The task: find the pressure at which ZnCu2GeSe4 (I-42m) has a mean nearest-neighbour distance of 2.384 Å, to within 0.001 Å. Each run is a PBEsol calculation in VASP. Only the settings 0, 0.5, 1 and 2 GPa are available for runs.

The first run, at 0 GPa, gives 2.389 Å. The current value is too high. Since pressure usually brings the atoms closer together, we choose 0.5 GPa, and the result is 2.383 Å. The result is within the tolerance, so no more runs are needed. The search took two runs. Between the runs, exactly 2.384 Å would lie at about 0.417 GPa, by interpolation.